# Screening crystals that contain phosphorus for a target mean nearest-neighbour distance

Here we look for a crystal among 10 crystals that contain phosphorus with a mean nearest-neighbour distance of 2.616 Å, within 0.010 Å, calculating the mean nearest-neighbour distance with PBE+D3(BJ) in CP2K candidate by candidate. For every candidate, the mean atomic mass is known in advance. Here it is:

| candidate | structure | mean atomic mass (u) |
|---|---|---|
| As2P5Br3 | Cm | 54.4 |
| Li3PSe3S | Cm | 40.1 |
| Ba3PN | Pm-3m | 91.4 |
| Ga4Bi2SbP | I-42m | 106.2 |
| GaP | wurtzite | 50.3 |
| In5As4P | I-4 | 90.5 |
| Al3SbP2 | Imm2 | 44.1 |
| LiPH2O2 | C2/m | 12.0 |
| Al3As2P | I-4m2 | 43.6 |
| Al4As3P | P-43m | 45.5 |

For crystals that contain phosphorus, earlier results point to a simple pattern: the mean atomic mass and the mean nearest-neighbour distance tend to rise together. A higher mean atomic mass mostly means a larger mean nearest-neighbour distance, and the choice follows from that. The first crystal calculated is Al3As2P. Its mean nearest-neighbour distance is 2.416 Å. Since the result is below the target, a crystal with a higher mean atomic mass comes next. As2P5Br3, at 54.4 u, gives 2.447 Å. To bring the value up, a crystal with a higher mean atomic mass is needed. Ba3PN, with a mean atomic mass of 91.4 u, gives 2.933 Å. Too high. Moving to a lower mean atomic mass, the next choice is In5As4P (90.5 u), which yields 2.612 Å. So this is the crystal in question, and the search stops after four runs.